### NbW2MoSe8 (Pmm2): finding the biaxial strain in the (010) plane that gives the wanted volume per atom

We want the volume per atom of NbW2MoSe8 (Pmm2) to be 20.11 Å³, give or take 0.04 Å³. The setting we change is the biaxial strain in the (010) plane. Each run is a PBE+D3(BJ) calculation in VASP 6.6.1. Only a fixed set of settings can be run: -2.25, -1.5, -0.75 and 0 %.

First run: at −0.75 %, we get 19.83 Å³.

With the value too low, we look to what we know: stretching a crystal usually gives it more volume. This points to 0 %, which gives 20.08 Å³. Good, that is within the tolerance. No more runs are needed.